For CuSn (NiAs type), the pressure is to be found at which the Drude plasma energy equals 8.336 eV to within 0.006 eV. The question is answered by calculations with PBEsol, using the unnamed plane-wave code. No settings other than 0, 2, 4 and 6 GPa were considered in the calculations.

First, a run at 0 GPa is performed, giving 8.242 eV.

A value that was too low was obtained in the first run, which used one of the two extreme settings. The remaining candidates all lay on one side, and 2 GPa was taken next. The result was 8.300 eV.

The last two runs, joined by a straight line, place the target at about 3.2 GPa. At 4 GPa, the nearest setting available, 8.340 eV is obtained.

The target 8.336 eV is thereby reached within the tolerance, and no further runs were made.

For reference, all runs are collected below in the order in which they were performed.

```
pressure (GPa)  Drude plasma energy (eV)
0                                  8.242
2                                  8.300
4                                  8.340
```